Screening crystals that contain arsenic by mean nearest-neighbour distance

Here we go through 12 crystals that contain arsenic, calculating the mean nearest-neighbour distance of one at a time with LDA in CP2K 2026.2, until one reaches 2.538 Å within 0.030 Å. The known mean atomic mass of each candidate is given in the following table.

```
candidate   structure  mean atomic mass (u)
AlGaIn2As4        R3m                  78.3
SbAsTe2Se         R3m                 106.2
Al2SbAs          P3m1                  62.7
Al3SbAs2         P3m1                  58.8
Ca4As2O        I4/mmm                  46.6
Al5GaAs6         P3m1                  54.5
In4AsP3         I-42m                  78.4
GaB5As2N4        P3m1                  27.5
AlGaInAs3        Imm2                  72.7
Fe3NiAs4           Pm                  65.7
B4SbAsP2           Cm                  37.7
Ca3Ag3As2P      P-62m                  69.4
```

For crystals that contain arsenic, earlier results suggest that the mean atomic mass and the mean nearest-neighbour distance tend to rise together. That helps in choosing which candidate to try. For GaB5As2N4, the first candidate, the mean nearest-neighbour distance is 1.735 Å. This is too low, so we go to a crystal with a higher mean atomic mass: In4AsP3, whose mean atomic mass is 78.4 u. It gives 2.540 Å. This crystal is the one we were looking for.